Which of these 13 crystals of three elements has a band gap of 3.90 eV, within 0.20 eV? To find out, we calculate the band gap candidate by candidate, with LDA in GPAW. We take the crystal structures as relaxed earlier with PBE.

We already know the mean atomic mass of each crystal, and the table gives these values.

\begin{tabular}{lrr}
\hline
candidate & structure & mean atomic mass (u) \\
\hline
Ni2AgSn & Heusler & 86 \\
InBiN2 & R-3m & 88 \\
Cs3K2Cl5 & P4/mmm & 65 \\
AlIn5N6 & P31m & 57 \\
NaTaO3 & R-3 & 50 \\
Zn2As3I & C2/c & 80 \\
CaGa2P2 & R-3m & 48 \\
GaInO3 & Pnma & 47 \\
ScCuS2 & I-42d & 43 \\
Zr3HfO8 & Amm2 & 48 \\
Sc2Ge2O7 & C2/c & 32 \\
YTaO4 & P2\_1/c & 56 \\
Sn2SeS & Pmm2 & 87 \\
\hline
\end{tabular}

The choice is guided by what earlier results show for crystals of three elements. Within this group, a higher mean atomic mass mostly comes with a smaller band gap.

We begin with YTaO4, which gives 2.60 eV.

That lies below the target, so we look for a lower mean atomic mass. The choice is GaInO3, whose mean atomic mass is 47 u, and the result is 1.40 eV.

For GaInO3, the value went the wrong way, contrary to the rule of thumb. The mean atomic mass evidently does not decide everything, and the search goes on. We are below the target, and a crystal with a lower mean atomic mass comes next: Sc2Ge2O7, at 32 u. Its result is 4.04 eV.

This crystal is the one we were looking for, so the search ends here.